### Locating a crystal with a specified change in volume per atom among tin-doped crystals that contain silicon

The question was which of 16 tin-doped crystals that contain silicon had a change in volume per atom of 1.944 %, within 0.100 %. The change in volume per atom was calculated for one candidate at a time with PBE in VASP. For each candidate, the distance to the site's neighbours from earlier calculations is collected in the table below.

```
candidate   crystal structure                                                             defect  mean distance to neighbours (Å)
AlW2Si3                  P4mm                                         Sn-doped, cell of 24 atoms                           2.7728
Si5GeN8                  R-3m                                         Sn-doped, cell of 28 atoms                           2.0808
Si                       Ia-3                                         Sn-doped, cell of 32 atoms                           2.6051
Al2Ga2SiO8               C2/m                                         Sn-doped, cell of 26 atoms                           2.0444
Si3GeC2                    Pm                                         Sn-doped, cell of 24 atoms                           2.4807
VCoSi            half-Heusler                                         Sn-doped, cell of 24 atoms                           2.4583
HfTaSi                   Fmmm                                         Sn-doped, cell of 36 atoms                           3.1467
Si3Ge9N16                  P1                                         Sn-doped, cell of 28 atoms                           2.0155
Pt3SiGe                  Cmcm                                         Sn-doped, cell of 30 atoms                           2.7096
NiSi2                fluorite                                         Sn-doped, cell of 24 atoms                           2.4862
Si2GeN4                    Pm                                         Sn-doped, cell of 28 atoms                           2.0004
Co4Si3Ge                   R3                                         Sn-doped, cell of 32 atoms                           2.6620
NaAlSi                   Cmme  Sn-doped, −1% biaxial strain in the (110) plane, cell of 24 atoms                           2.7837
ZrSi2Ge3N8               Imm2                                         Sn-doped, cell of 28 atoms                           2.1419
Si3Ge3N8                 P31c                                         Sn-doped, cell of 28 atoms                           2.0038
CrSi2                  P6_422                                         Sn-doped, cell of 27 atoms                           2.6278
```

In selecting candidates, I relied on the trend found earlier for tin-doped crystals that contain silicon: those with a larger distance to the site's neighbours mostly showed a smaller change in volume per atom. The first candidate was Sn-doped ZrSi2Ge3N8, whose change in volume per atom came out as 2.609 %. As the result lay above the target, Sn-doped Si3GeC2 was taken next for its larger distance to the site's neighbours of 2.4807 Å, and it gave 3.667 %. For Sn-doped Si3GeC2 the result went the wrong way, which showed that the distance to the site's neighbours alone did not determine the outcome. The search was nevertheless continued. As the result lay above the target, Sn-doped HfTaSi was taken next for its larger distance to the site's neighbours of 3.1467 Å, and it gave 0.870 %. The last two results, joined by a straight line, pointed to a distance to the site's neighbours of about 2.8910 Å. The nearest remaining candidate, Sn-doped NaAlSi with 2.7837 Å, gave 1.539 %. A straight line through the last two results gave about 2.5639 Å for the distance to the site's neighbours at the target. The candidate left closest to this was Sn-doped Si, at 2.6051 Å, and it gave 1.899 %. With this result the crystal being looked for had been found, after five runs.